# A target bulk modulus among crystals that contain zinc

The search covers 14 crystals that contain zinc and looks for a bulk modulus of 155.47 GPa, allowing 5.00 GPa. Candidates are calculated singly with MACE-MPA-0+D3(BJ), using MACE.

For each candidate, the formation energy is known from previous calculations. The values are as follows.

| candidate | structure | formation energy (eV/atom) |
|---|---|---|
| Zn3AlGa2Tl3O12 | Cm | −1.6342 |
| Ta2Zn2O7 | Fd-3m | −2.3301 |
| HfZnCdGeO6 | R3 | −2.2096 |
| ZnBe3TeSe2S | Cm | −0.6434 |
| Zn2BrN | Pnma | −0.4924 |
| MgZnSn2O6 | R3 | −2.0526 |
| ZnSnSe2 | R3m | −0.4199 |
| Mg2ZnCd2S5 | Imm2 | −1.0391 |
| ZnHgTeSe | R3m | −0.2747 |
| MgZnCdS3 | P3m1 | −0.9960 |
| Zn2Al2CdO6 | R3m | −2.1402 |
| ZnAl2SnO6 | P-3m1 | −2.3265 |
| MgZn3CdO5 | R3m | −1.7121 |
| ZnO | zinc blende | −1.5708 |

Since, among crystals that contain zinc, the bulk modulus has mostly been lower where the formation energy is higher, the workflow takes this into account when choosing the next candidate.

The first candidate is ZnHgTeSe, whose bulk modulus comes out as 45.89 GPa. The result falls short of the target, so the search moves to MgZnSn2O6, whose formation energy of −2.0526 eV/atom is lower. It gives 158.78 GPa. This crystal is therefore the one the search was looking for, and the search ends after two runs.